### Search over pressure for a target lattice parameter a in SrHfAl2O6 (R32)

The question here is at which pressure the lattice parameter a of SrHfAl2O6 (R32) reaches 5.2851 Å, within 0.0020 Å. We answer it with calculations using SevenNet-0 in SevenNet 0.13.0. Calculations are available only at the following settings: 0, 1.5, 3 and 4.5 GPa.

The first run, at 0 GPa, gives 5.2972 Å.

At this point the result is too high. It is known that pressure usually shortens the lattice parameters. The search therefore continues with 3 GPa, and the value becomes 5.2724 Å.

A straight line through the two latest points meets the target at roughly 1.5 GPa, so the next run is at the nearest available setting, 1.5 GPa. It yields 5.2846 Å.

That is close enough to the target of 5.2851 Å, and the search ends after three runs.